Searching films that contain thorium for a target surface energy

The runs below search 10 films that contain thorium for one with a surface energy of 1.68 J/m², within 0.05 J/m². Candidates are taken in turn, and each is calculated with PBEsol in the unnamed code.

The table below shows the mean nearest-neighbour distance of every candidate, as known from earlier calculations.

| candidate | crystal structure | film | mean nearest-neighbour distance (Å) |
|---|---|---|---|
| Th3Y(111) | Cu3Au type | 8.6 Å | 3.43 |
| ThBiSe(001) | P4/nmm | 8.7 Å | 3.11 |
| ThGaRh(10-10) | P-62m | 12.3 Å | 2.71 |
| ThMn2Ge2(100) | I4/mmm | 6.0 Å | 2.50 |
| ThInNi(10-10) | P-62m | 12.5 Å | 2.75 |
| ThB6(311) | Pm-3m | 4.9 Å | 1.82 |
| ThNi(100) | Pnma | 20.8 Å | 2.71 |
| ThSb(001) | rock salt | 9.4 Å | 3.07 |
| Th3Na(111) | Cu3Au type | 11.4 Å | 3.37 |
| ThBi2(100) | P4/nmm | 9.0 Å | 3.18 |

For films that contain thorium, earlier results show that the mean nearest-neighbour distance and the surface energy mostly move in opposite directions, with a larger mean nearest-neighbour distance usually meaning a lower surface energy. This pattern guided which candidates were tried.

Calculating ThSb(001) first yields a surface energy of 0.73 J/m². Being below the target, this calls for a smaller mean nearest-neighbour distance. The next candidate is therefore ThMn2Ge2(100), whose mean nearest-neighbour distance of 2.50 Å leads to 2.01 J/m². The result is too high. A crystal with a larger mean nearest-neighbour distance is chosen next, namely ThInNi(10-10), with 2.75 Å, and the calculation gives 1.57 J/m². That result is too low, so the next candidate is a crystal with a smaller mean nearest-neighbour distance: ThGaRh(10-10), whose mean nearest-neighbour distance is 2.71 Å. It gives 1.64 J/m². This crystal is the one that was looked for, and the search stopped here.